Finding the biaxial strain in the (0001) plane at which TiPbBi2O6 (R3) reaches a wanted mean nearest-neighbour distance

The task is to find the biaxial strain in the (0001) plane that brings the mean nearest-neighbour distance of TiPbBi2O6 (R3) to 2.0894 Å within 0.0006 Å. I use PBEsol in ABINIT for each run. For the calculations, I am limited to -1, 0, +1 and +2 %.

The first run, at 0 %, gives 2.0924 Å. So far the value is too high. From physics, stretching a crystal usually moves its atoms apart. I therefore continue with −1 %, and the result is 2.0890 Å. This satisfies the tolerance, so no further run is needed.